Matching a desired volume per atom across crystals of space group Im-3m that contain boron

We seek, among 12 crystals of space group Im-3m that contain boron, a crystal whose volume per atom equals 11.7 Å³ to within 0.3 Å³, calculating the volume per atom of each candidate in turn with VASP 6.6.1 using PBE.

The table below gives the mean atomic mass of each candidate, which is known beforehand.

```
candidate  mean atomic mass (u)
PdB4                      29.93
LaB6                      29.11
Ag7B                      95.74
Pd4B                      87.30
SiB4                      14.27
B7I                       25.32
TiB4                      18.22
HfB3                      52.73
AuB6                      37.40
B5Bi3                     85.12
Cs4La3B                  119.90
Si4B                      24.63
```

Among crystals of space group Im-3m that contain boron, earlier results indicate that a higher mean atomic mass mostly goes together with a larger volume per atom, which served as a guide in selecting the next candidate.

Ag7B is taken as the first candidate and yields 16.9 Å³. As the result exceeds the target, the search turns to a crystal with a lower mean atomic mass, namely B5Bi3 (85.12 u), and obtains 16.7 Å³. Because the last value is too high, HfB3 is chosen next for its lower mean atomic mass of 52.73 u, yielding 11.8 Å³. The crystal thus satisfies the requirement, and the search concluded after three runs.